# Finding the pressure at which Ta (bcc) reaches a target mean nearest-neighbour distance

The question: at which pressure does the mean nearest-neighbour distance of Ta (bcc) reach 2.8418 Å, within 0.0040 Å? We answer it with PET-OMAD-S calculations in UPET 0.3.1. The available settings are 0, 5, 10 and 20 GPa. No other values can be run.

At 5 GPa, the first run gives 2.8163 Å. We try 0 GPa next, because the value is too low and pressure usually brings the atoms closer together. The run gives 2.8417 Å. This meets the target of 2.8418 Å. The search took two runs.